Among 11 crystals of space group R3m, we search for one with a minimum direct gap of 1.747 eV, within 0.070 eV. Candidates are calculated one at a time with TPSS in VASP.

For all candidates, the mean atomic mass is known beforehand:

\begin{tabular}{lr}
\hline
candidate & mean atomic mass (u) \\
\hline
IrHS2 & 64.34 \\
B2PN & 16.65 \\
Tl3AsS3 & 112.03 \\
SnPbTeSe & 133.12 \\
BaTiO3 & 46.64 \\
SiC & 20.05 \\
Si3Sn & 50.74 \\
Tl3AsSe3 & 132.14 \\
InBN2 & 38.41 \\
MgHgTeSe & 107.87 \\
GaAlP2 & 39.66 \\
\hline
\end{tabular}

In crystals of space group R3m, earlier results link a higher mean atomic mass mostly to a smaller minimum direct gap. This trend guides which candidate comes next.

1. The first candidate is BaTiO3, with a minimum direct gap of 2.073 eV.
2. This is too high, so a crystal with a higher mean atomic mass is next: IrHS2, at 64.34 u. It gives 1.699 eV.

The result meets the target of 1.747 eV within tolerance, and the search ends with this crystal after two runs.